Problem: find a crystal among 15 crystals of space group Cm that contain sulfur with a density of 5.634 g/cm³, within 0.100 g/cm³. Method: calculate the density with PBE+D3 in CP2K 2026.2, candidate by candidate. The following table gives the known mean atomic mass for each candidate.

```
candidate     mean atomic mass (u)
Sb4Te3Se2S                  105.98
Hg3SeS2                     124.14
Zn4Se3S                      66.31
AlGa2InS6                    47.36
InBi2SbS6                    84.69
Bi3SbTe3Se2S                132.15
Bi3SbTe3S3                  122.77
Bi4TeSe2S3                  121.76
Zn3CdHg2S6                   75.17
Bi2Sb2Se3S3                  99.46
CuAg2TeS3I                   78.75
Sn4SeS7                      64.85
MgZn3S4                      43.59
In6Te4Se3S2                 100.02
Bi2Sb2Te3S3                 114.05
```

The choice is guided by earlier results for crystals of space group Cm that contain sulfur, in which a higher mean atomic mass mostly comes with a higher density.

Our first choice is Sn4SeS7, and its density is 4.530 g/cm³. This is too low, so the next candidate should have a higher mean atomic mass: InBi2SbS6, with 84.69 u. It gives 5.626 g/cm³. No further crystals need to be checked, since this one is within the tolerance of the target.